The question addressed here is what biaxial strain in the (001) plane gives Au (fcc) a volume per atom of 16.967 Å³, within 0.005 Å³. It is answered by a sequence of PBEsol calculations in Quantum ESPRESSO 7.5. Calculations are available only at the following settings: -0.8, 0, +0.8 and +1.6 %.

The initial setting is 0 %, and the corresponding result is 16.931 Å³. So far the result is too low. It is known that stretching a crystal usually gives it more volume. The search therefore moves to +0.8 %, which yields 16.956 Å³. The last step moved the value in the right direction but not far enough, so the next run is made further on, at +1.6 %. It gives 16.983 Å³. The search ends without a setting that satisfies the tolerance. The results for +0.8 % and +1.6 %, which are adjacent among the available settings, bracket the target of 16.967 Å³, yet both fall outside the tolerance. The nearest result is 16.956 Å³, at +0.8 %. A straight line between the two points meets the target at approximately +1.13 %.

The runs described above are listed below in the order in which they were carried out.

```
strain (%),volume per atom (Å³)
0,16.931
0.8,16.956
1.6,16.983
```